This section locates, by PBEsol calculations in Quantum ESPRESSO 7.5, the pressure for which the minimum direct gap of ZrWO5 (I4mm) equals 1.49 eV within 0.01 eV. Calculations are available only at 0, 1.5, 3, 4.5 and 6 GPa.

The calculation at 0 GPa, the starting point, gives 1.38 eV. Starting from an extreme setting, the first run fell short of the target. With one side of the range excluded, 3 GPa was chosen next and gave 1.43 eV. Drawing a straight line through the last two results gives about 6.6 GPa for the target. At 6 GPa, the nearest setting available, the result is 1.49 eV. This result lies within the tolerance, which ends the search after three runs.

All runs are collected in the table below, in the order of execution.

| pressure (GPa) | minimum direct gap (eV) |
|---|---|
| 0 | 1.38 |
| 3 | 1.43 |
| 6 | 1.49 |